### A screen of crystals that contain oxygen for a given heat capacity at 300 K

Here we have 10 crystals that contain oxygen. We want one whose heat capacity at 300 K is 17.8 J/(K·mol of atoms), give or take 0.2 J/(K·mol of atoms). The runs use PBEsol in Quantum ESPRESSO, one candidate at a time.

Below is the volume per atom of each candidate, as found in earlier calculations.

| candidate | structure | volume per atom (Å³) |
|---|---|---|
| HfO2 | I4_1/amd | 13.916 |
| SiO2 | Pa-3 | 7.365 |
| GeO2 | I4_1/amd | 10.521 |
| SrCd3O4 | Pm-3m | 13.904 |
| SrAgO2 | P4/mmm | 14.530 |
| YOF | R-3m | 12.887 |
| Ba2MgWO6 | Fm-3m | 13.152 |
| SnO2 | rutile | 12.241 |
| Ba2CuClO2 | R-3m | 24.473 |
| ScAsO4 | I4_1/amd | 11.640 |

Earlier results for crystals that contain oxygen show a pattern. Those with a larger volume per atom mostly have a higher heat capacity at 300 K. We use this to choose the next candidate. We begin with ScAsO4 and obtain 18.3 J/(K·mol of atoms). The result is too high. A crystal with a smaller volume per atom should help. We choose GeO2, at 10.521 Å³, and get 17.7 J/(K·mol of atoms). With this crystal the search is complete.